**Search among films with (11-20) faces for a specified ionisation energy**

The task is to find, among 10 films with (11-20) faces, one whose ionisation energy equals 5.703 eV within 0.080 eV. Each candidate is calculated in turn with the unnamed plane-wave code at the r2SCAN+D3(BJ) level. Prior to these calculations, all structures were relaxed using r2SCAN.

The table below lists the candidates together with their band gap, as obtained in earlier calculations.

\begin{tabular}{lrrr}
\hline
candidate & crystal structure & film & band gap (eV) \\
\hline
CdSnO3(11-20) & R-3 & 11.0 Å & 1.61 \\
Ga3InSb2As2(11-20) & P3m1 & 10.7 Å & 0.89 \\
In3AsP2(11-20) & P3m1 & 6.4 Å & 0.87 \\
ZnCdSeS(11-20) & R3m & 10.0 Å & 1.98 \\
ZnCdTe2(11-20) & P3m1 & 6.6 Å & 2.31 \\
ScGa3C3(11-20) & P-6m2 & 6.9 Å & 0.50 \\
Zn2Cd3Se2S3(11-20) & R3m & 6.1 Å & 2.21 \\
Zn5Te4Se(11-20) & R3m & 6.4 Å & 2.00 \\
In5P3N2(11-20) & R3m & 7.8 Å & 0.88 \\
LuGaO3(11-20) & R3c & 10.8 Å & 3.37 \\
\hline
\end{tabular}

For films with (11-20) faces, a higher ionisation energy has mostly been found together with a larger band gap in earlier results, and candidates are chosen on this basis.

A first calculation is made for ScGa3C3(11-20), giving 3.818 eV.

Since the result is too low, a larger band gap is required. The candidate ZnCdTe2(11-20) (2.31 eV) gives 5.699 eV.

The search is ended here, since this crystal is the one sought. It was found after two runs.